### Screening films with (001) faces by net spin moment per atom

The goal here is to find, among 14 films with (001) faces, one with a net spin moment per atom of 1.443 μB, within 0.070 μB. Candidates were calculated one after another with r2SCAN in VASP. Be aware that the structures were not relaxed with the same method. The relaxation was done earlier with PBE. Previous calculations already provide the density of states near the Fermi level for all candidates. They are collected in the table.

\begin{tabular}{lrrr}
\hline
candidate & crystal structure & film & DOS within 0.2 eV of the Fermi level (states/eV per atom) \\
\hline
Co5Ru(001) & P2/m & 18.6 Å & 0.79 \\
Mn3CoB4(001) & – & 8 Å, Co at the surface & 0.48 \\
Ni3Pd2(001) & C2/m & 10.9 Å & 1.06 \\
Mn3FeB4(001) & – & 8 Å, Fe at the surface & 0.39 \\
MnNi2Mo(001) & – & 11 Å, Mn at the surface & 1.05 \\
Sr2CrO4(001) & I4/mmm & 19.1 Å & 0.46 \\
MnGe(001) & P2\_13 & 9.5 Å & 0.53 \\
Cs2Mo(001) & Pnma & 12.6 Å & 0.68 \\
Fe2Ni3(001) & – & 13 Å, Ni at the surface & 0.79 \\
VO2(001) & P4\_2/mnm & 5.7 Å & 0.39 \\
Co3Cu2(001) & Immm & 12.6 Å & 0.80 \\
Sr2VO4(001) & I4/mmm & 19.2 Å & 0.33 \\
SrMnPbO4(001) & – & 12 Å, Pb at the surface & 0.09 \\
Mn2As(001) & P4/nmm & 12.6 Å & 0.58 \\
\hline
\end{tabular}

Earlier results for films with (001) faces show that those with a higher density of states near the Fermi level mostly have a larger net spin moment per atom. This guides the choice of the next candidate. The search begins with Fe2Ni3(001), which gives 1.597 μB. The result lies above the target. We therefore moved to a lower density of states near the Fermi level and tried Cs2Mo(001) (0.68 states/eV per atom), which gives 1.956 μB. The result for Cs2Mo(001) moved away from the target, against the rule of thumb, so the density of states near the Fermi level is not all that matters. The search continues. Since the value is too high, the next candidate should have a lower density of states near the Fermi level. That is Sr2CrO4(001), at 0.46 states/eV per atom, and it yields 0.286 μB. Drawing a straight line through the two most recent results gives a density of states near the Fermi level of roughly 0.61 states/eV per atom. Among those left, Mn2As(001) (0.58 states/eV per atom) is nearest, and its result is 2.117 μB. A straight line through the last two results puts the target at a density of states near the Fermi level of about 0.54 states/eV per atom. Of the crystals left, MnGe(001) comes nearest (0.53 states/eV per atom), and it gives 1.423 μB. The search is finished: this is the crystal that was sought, found after five runs.